At which pressure does the minimum optical phonon frequency of BAsO4 (I-4) come to 217.0 cm⁻¹, within 2.0 cm⁻¹? We answered this with PBEsol calculations in GPAW. Only 0, 2.5, 5 and 10 GPa are available as settings for the runs.

Starting at 0 GPa, we obtain 205.9 cm⁻¹. An extreme setting was tried first. It gave a value that was too low, which left settings on one side only. The second run, with 2.5 GPa, gave 217.3 cm⁻¹. The target was 217.0 cm⁻¹, and this result is within the tolerance. The search ended after two runs.